At which biaxial strain in the (001) plane does the density of Mn3GaFe3Ge (P4mm) reach 8.040 g/cm³ within 0.004 g/cm³? Determined by calculations with PBE in VASP 6.6.1. Of all settings, only 0, +0.75, +1.5 and +2.25 % can be used for runs.

First run at +1.5 % gives 8.066 g/cm³.

As stretching a crystal usually lowers its density, a value that is too high points to +2.25 %. That run gives 8.043 g/cm³. Done: +2.25 %, 8.043 g/cm³, after two runs.